The task was to determine the pressure that brings the change in volume per atom of LaHO (Fddd) to −10.551 % within 0.400 %. I used PET-MAD-S 1.6 in UPET 0.3.1 for this. Runs are possible only at the following settings: 3, 6, 9 and 12 GPa.

I began at 9 GPa, which gave −8.683 %.

This value is too high. As one run does not show which way to go, I tried 6 GPa next, which gave −6.290 %.

A linear estimate based on the last two runs gives about 11.3 GPa, so I took the nearest available setting, 12 GPa. It gave −10.822 %.

As this is within the tolerance, no further runs were needed. The search took three runs in total.